Using SevenNet-l3i5 in SevenNet, we calculate the estimated Vickers hardness of 11 crystals of space group Pm that contain nitrogen one at a time until one reaches 9.15 GPa, within 0.40 GPa. We begin from the volumes per atom obtained in earlier calculations, shown for each candidate in the table that follows.

| candidate | volume per atom (Å³) |
|---|---|
| Ga3AlN4 | 11.447 |
| AlGa3PN3 | 13.320 |
| AlIn3N4 | 14.597 |
| Al2Ga3InN6 | 12.033 |
| Si3GeSn2N8 | 12.927 |
| Al4PN3 | 12.518 |
| Al2Ga2PN3 | 13.056 |
| Al3GaPN3 | 12.761 |
| GaIn3As2N2 | 20.052 |
| Si2Ge3SnN8 | 12.595 |
| GaInAsN | 19.180 |

For crystals of space group Pm that contain nitrogen, earlier results indicate that the volume per atom and the estimated Vickers hardness mostly move in opposite directions, with a larger volume per atom going with a lower estimated Vickers hardness. We let this guide the search.

The first candidate is GaIn3As2N2, whose estimated Vickers hardness comes out at 2.79 GPa. Since the result is below the target, we turn to a crystal with a smaller volume per atom, namely AlGa3PN3 (13.320 Å³). It gives 8.54 GPa. A straight line through the last two results puts the target at a volume per atom of about 12.606 Å³. Of the candidates left, Si2Ge3SnN8 comes nearest with 12.595 Å³, and it gives 10.38 GPa. On a straight line through the last two points, the target corresponds to a volume per atom of about 13.080 Å³. We therefore take Al2Ga2PN3, whose volume per atom of 13.056 Å³ is the closest left, and obtain 8.78 GPa. The search is thus finished after four runs, since this crystal is the one we set out to find.